The candidates are 10 crystals of space group R3m. The goal is a bulk modulus of 61.01 GPa, within 2.00 GPa. Each candidate is calculated separately with PBE+D4 in CP2K.

The following table lists the volume per atom of each candidate. These values come from earlier calculations.

| candidate | volume per atom (Å³) |
|---|---|
| Al2AsP | 21.50 |
| MgZnSe2 | 24.73 |
| ZnSiN2 | 10.56 |
| BiSbSe3 | 27.35 |
| GaBP2 | 15.61 |
| In2AsP | 27.26 |
| As2Te2Se | 25.29 |
| ZnCdSe2 | 25.84 |
| AlGaSbAs | 26.06 |
| In5As4P | 28.16 |

For crystals of space group R3m, earlier results show a trend. Where the volume per atom is larger, the bulk modulus is mostly lower. The choice of candidates follows this trend. The first calculation is for BiSbSe3. The bulk modulus is 42.53 GPa. The value is too low. MgZnSe2 is calculated next, because its volume per atom of 24.73 Å³ is smaller. The result is 53.36 GPa. The linear estimate through the last two points is a volume per atom of about 22.88 Å³. No remaining candidate matches it exactly. Al2AsP is nearest, at 21.50 Å³, and gives 79.93 GPa. The search is complete, and it did not find the wanted crystal. Its volume per atom should fall between 21.50 Å³ and 24.73 Å³, given the results and the rule used to choose candidates. No remaining candidate falls there. The closest result, 53.36 GPa, belongs to MgZnSe2. This took three runs in all.